Finding the biaxial strain in the (0001) plane that gives MoSeS (P-6m2) a chosen band gap

Calculations with PBE+D3(BJ) in GPAW 26.7.0 are used to find the biaxial strain in the (0001) plane at which the band gap of MoSeS (P-6m2) comes to 0.69 eV, within 0.02 eV. Only the settings -2.25, -1.5, -0.75 and 0 % are available for runs.

Starting at 0 %, the calculation gives 0.65 eV. The first run used a setting at one end of the available range, and its result was too low. Only settings on one side of it remain, so the next run uses -1.5 %, which gives 0.78 eV. A linear estimate from the last two results places the target near -0.46 %, so the next run is at -0.75 %, the closest setting. It gives 0.76 eV. Between -0.75 % and 0 %, two neighbouring settings, the result passes the target of 0.69 eV, yet neither run lands within the tolerance. The best available setting is 0 %, which gives 0.65 eV. Joining the two results with a straight line suggests about -0.27 %.

All runs from the preceding steps appear in the table below, kept in the order in which they were made.

```
strain (%)  band gap (eV)
0                    0.65
-1.5                 0.78
-0.75                0.76
```